Which biaxial strain in the (0001) plane gives ReO3 (P6_322) an in-plane stress of 9.13 GPa, within 0.90 GPa? We find out by calculation with PBEsol in the unnamed code. Runs are available only at -3, -1.5, +1.5 and +3 %.

The search starts at −1.5 %, which gives −4.56 GPa.

So far the value is too low. We know that more stretching needs more tensile stress. The search therefore moves to +1.5 %. The result is 4.50 GPa.

By a linear estimate, the target lies at about +3.0 %. The nearest setting available is +3 %, which yields 8.94 GPa.

This meets the target within the tolerance. The search took three runs.

For reference, the next table gathers all of these runs in the order in which they were done.

```json
[
  {"strain (%)": -1.5, "in-plane stress (GPa)": -4.56},
  {"strain (%)": 1.5, "in-plane stress (GPa)": 4.50},
  {"strain (%)": 3, "in-plane stress (GPa)": 8.94}
]
```